To find the strain along [100] under uniaxial stress that brings the Fermi velocity of TiNbMo2 (Imm2) to 4.472 ×10⁵ m/s, within a tolerance of 0.010 ×10⁵ m/s, a sequence of r2SCAN calculations was run with VASP. Calculations are available only at -1.6, -0.8, 0, +0.8 and +1.6 %, so the answer has to be drawn from these settings.

A calculation at 0 % provides the starting value of 4.307 ×10⁵ m/s. The first value undershoots, and to learn which way to proceed a run at +0.8 % is added, which gives 4.288 ×10⁵ m/s. Since the last step led away from the target, the calculation is placed on the other side at -0.8 % and returns 4.367 ×10⁵ m/s. The last step did not go far enough, so the search advances to -1.6 %, obtaining 4.472 ×10⁵ m/s. This lies within the tolerance, and the search ended there.